Among 13 crystals that contain tellurium, we look for a minimum direct gap of 4.0 eV with a tolerance of 0.1 eV. The minimum direct gap of each candidate is calculated with r2SCAN in VASP 6.6.1, one at a time.

The table below lists the formation energy for each candidate. These values come from earlier calculations.

| candidate | structure | formation energy (eV/atom) |
|---|---|---|
| Mg7Te5SeS | Cm | -1.18 |
| Mg3Zn3Te5Se | P3m1 | -0.81 |
| NaIn3Sb2Te2 | P-4m2 | -0.48 |
| BaLiLaTeO6 | F-43m | -2.56 |
| Be5HgTe6 | Cm | -0.39 |
| Cd2TeSe | Cm | -0.64 |
| ZnTe | P6_3mc | -0.56 |
| Cd4TeSeS2 | Amm2 | -0.69 |
| SnPbTeS | R3m | -0.45 |
| CdTe | P3_121 | -0.47 |
| InGe2SbTe5 | Cm | -0.12 |
| Cd4TeSeS2 | Cm | -0.70 |
| Pb5TeSe2S2 | I-4m2 | -0.42 |

Earlier results for crystals that contain tellurium show that those with a higher formation energy mostly have a smaller minimum direct gap. This rule guides the choice of the next candidate.

1. First, Pb5TeSe2S2 is calculated. The result is a minimum direct gap of 0.8 eV.
2. The result is below the target. The next choice is a crystal with a lower formation energy: BaLiLaTeO6, at -2.56 eV/atom. It gives 4.0 eV.

This matches the target of 4.0 eV within the tolerance, so this crystal is the one we are looking for.